## Selection among crystals of space group Pm-3m by maximum zone-centre phonon frequency without LO shift

Among 11 crystals of space group Pm-3m, we seek a crystal whose maximum zone-centre phonon frequency without LO shift equals 706.9 cm⁻¹ to within 20.0 cm⁻¹. Candidates are calculated one after the other with PBEsol, using the unnamed code.

The bulk modulus of each candidate is known from earlier calculations and is listed in the following table.

```
candidate  bulk modulus (GPa)
MgHf3N4                   259
Y3ScO                      72
Ti3CdN                    170
Hf3SiN4                   243
Ta3AlC                    220
Ti3CdC                    158
Hf3VN4                    273
La3GaO                     75
Ca3ZnO                     51
Sc3NbN4                   248
La3YN                      57
```

Within crystals of space group Pm-3m, those with a higher bulk modulus have in earlier results mostly shown a higher maximum zone-centre phonon frequency without LO shift. The next candidate is chosen with this in mind.

The first calculation, for Ti3CdC, yields a maximum zone-centre phonon frequency without LO shift of 674.2 cm⁻¹.

The result falls short of the target. The next candidate is therefore Ti3CdN, whose bulk modulus is higher at 170 GPa. Its result is 628.7 cm⁻¹.

The rule of thumb fails for Ti3CdN, whose result moved away from the target. Factors other than the bulk modulus evidently contribute, and further candidates are examined. Being below the target, the result points to a crystal with a higher bulk modulus. For Ta3AlC, with 220 GPa, the calculation gives 713.8 cm⁻¹.

The crystal thus meets the target of 706.9 cm⁻¹, and no further candidate is examined.